Among 8 films that contain aluminium, the aim was an ionisation energy of 4.999 eV to within 0.030 eV. Each candidate was calculated in turn with PBE in VASP. Values of band gap for all candidates were already available from earlier calculations:

```
candidate          crystal structure    film  band gap (eV)
AlGaPN(11-20)                   P3m1   7.1 Å            1.1
AlGaTeO6(100)                P-42_1m   9.1 Å            1.1
AlGaInAs3(100)                  Imm2   8.3 Å            1.0
ScAl2InN4(11-20)                R-3m   6.2 Å            0.2
Al3Ga2As5(100)                 I-4m2   8.1 Å            1.1
AlGa2Sb2As(11-20)               P3m1   8.6 Å            0.8
Sc2AlN3(001)                    Immm  18.5 Å            0.7
AlSb(110)                zinc blende   8.7 Å            0.8
```

In earlier results for films that contain aluminium, the ionisation energy was mostly higher when the band gap was larger. The candidates were chosen with this in mind.

1. The search began with AlGaPN(11-20), at 5.393 eV.
2. Too high: the next choice was AlGaInAs3(100), whose band gap was smaller at 1.0 eV. The result was 4.985 eV.

With this result the crystal was identified, and the search was complete.